Finding the biaxial strain in the (001) plane that gives W2MoSi6 (C222) the strain normal to the plane we want

Suppose we want the strain normal to the plane of W2MoSi6 (C222) to be -0.324 %, give or take 0.080 %. What biaxial strain in the (001) plane is needed? Calculations with PET-OMAD-S, using UPET, will tell us. Only the following settings are available for the runs: -1, -0.5, +0.5 and +1 %.

Starting at -1 %, we obtain 0.757 %.

With the value currently too high, we can use the fact that a crystal that is stretched in a plane usually gets thinner across it. This points us to +0.5 %, which gives -0.371 %.

This lies within the tolerance, so the search is finished after two runs.

Interpolating between the runs we have made, exactly -0.324 % corresponds to about +0.438 %.